We want the band gap of AlGaO3 (Cm) to equal 3.04 eV, within 0.01 eV. The setting we vary is the biaxial strain in the (001) plane. Each run is a PBEsol calculation in VASP. Only the following settings can be chosen for a run: -1.5, -0.75, 0, +0.75 and +1.5 %.

At −1.5 %, the first calculation yields 3.22 eV. The first run sat at one end of the range of settings, and its result came out too high. That leaves settings on one side only. The next run, at −0.75 %, gives 3.17 eV. A straight line through the two latest points crosses the target at roughly +1.20 %. So we go to +1.5 %, the nearest setting. This gives 2.96 eV. The last two runs define a straight line. That line hits the target near +0.64 %. We run at +0.75 %, the nearest setting, and obtain 3.04 eV. We have hit the target within the tolerance. The search is over.